**Setting the uniaxial stress of ScInN2 (P3m1) by varying the strain along [1-100] under uniaxial stress**

The question is which strain along [1-100] under uniaxial stress gives ScInN2 (P3m1) a uniaxial stress of -2.9 GPa, with a tolerance of 0.3 GPa. PBEsol calculations in VASP settle it. Only the settings -2, -1, +1 and +2 % are available for calculation, and no values in between can be run.

The search begins at +2 %, with a result of 2.7 GPa. It is known that more stretching needs more tensile stress. Because the current value is too high, the next run used +1 % and obtained 1.3 GPa. The last two runs, joined by a straight line, point to about -2.0 %. At -2 %, the nearest available setting, the result is -2.7 GPa. Since the result is within the tolerance, the search ends.